Searching crystals of space group R3m for a wanted band gap

Problem: which of 9 crystals of space group R3m has a band gap of 1.36 eV, to within 0.20 eV? We calculate the band gap with HSE06 in VASP, one candidate at a time. The crystal structures had been relaxed with PBEsol before these calculations. The mean atomic mass is already known for every candidate and is listed below.

```
candidate,mean atomic mass (u)
Ba2SrTiMoO8,48.78
BaHfN2,85.96
ScGaIn2N4,50.04
GaIn3As2P2,78.25
Ga4InSbAs4,81.52
MgAlGaO4,26.43
GaInO3,46.51
Zn2TeSe,84.33
YAlO3,32.78
```

Among crystals of space group R3m, a higher mean atomic mass has so far mostly gone with a smaller band gap. This guides the choice of the next candidate.

We start with MgAlGaO4 and obtain 4.71 eV. That is too high, so the next candidate has a higher mean atomic mass: Ga4InSbAs4, with 81.52 u. It gives 0.23 eV. With the value too low, the next choice is GaIn3As2P2, which has a lower mean atomic mass of 78.25 u and gives 0.90 eV. The result is below target, so ScGaIn2N4, with a lower mean atomic mass of 50.04 u, is next. It gives 2.38 eV. After four runs, we can close the search without a hit. The results and the guiding rule place the wanted mean atomic mass between 50.04 u and 78.25 u, and no remaining candidate lies there. The nearest value we found belongs to GaIn3As2P2, with 0.90 eV.